**Finding the biaxial strain in the (110) plane at which KLiSe (P4/nmm) reaches a set density**

I search for the biaxial strain in the (110) plane that gives KLiSe (P4/nmm) a density of 2.85 g/cm³ (tolerance 0.01 g/cm³), calculating with PBEsol in GPAW 26.7.0. My calculations are restricted to -0.75, 0, +0.75 and +1.5 %, so the answer has to come from those runs.

Run 1, at 0 %, gives 2.91 g/cm³. The last result is too high, and stretching a crystal usually lowers its density. I therefore chose +0.75 % as the next setting. Result: 2.87 g/cm³.

That moved the right way but not far enough, so I go further, to +1.5 %. It gives 2.84 g/cm³. That is inside the tolerance, and I need no further runs. By interpolation between runs, I put the exact crossing of 2.85 g/cm³ at about +1.250 %.